This section searches 9 crystals that contain aluminium for a crystal with a band gap of 4.4 eV, to within 0.2 eV. Each candidate in turn is calculated in VASP 6.6.1 with RPBE. Relaxation of the crystal structures had been carried out with PBE before the present calculations. The following table gives the mean atomic mass, known already, for all candidates.

\begin{tabular}{lrr}
\hline
candidate & structure & mean atomic mass (u) \\
\hline
AlIn3P2N2 & Imm2 & 57.7 \\
InAlN2 & P3m1 & 42.5 \\
Al2O3 & C2/m & 20.4 \\
ScAl2InO6 & P2\_1/c & 31.0 \\
AlGaInAs3 & Imm2 & 72.7 \\
AlCoCu2 & P-3m1 & 53.3 \\
AlIn2As2P & Imm2 & 72.9 \\
AlGa2Sb3 & Imm2 & 88.6 \\
AlPO4 & P3\_221 & 20.3 \\
\hline
\end{tabular}

Within crystals that contain aluminium, earlier results show the band gap mostly falling as the mean atomic mass rises, so that a higher mean atomic mass points to a smaller band gap. This guides the selection.

For ScAl2InO6, the first candidate, the calculation gives 2.0 eV. The result lies below the target. The next candidate therefore has a lower mean atomic mass, namely AlPO4 at 20.3 u, and gives 5.7 eV. A linear estimate from the two latest results places the target near a mean atomic mass of 24.1 u. Among the remaining candidates, Al2O3 (20.4 u) is closest, and its result is 4.5 eV. With this result inside the tolerance, the search among the crystals stops here.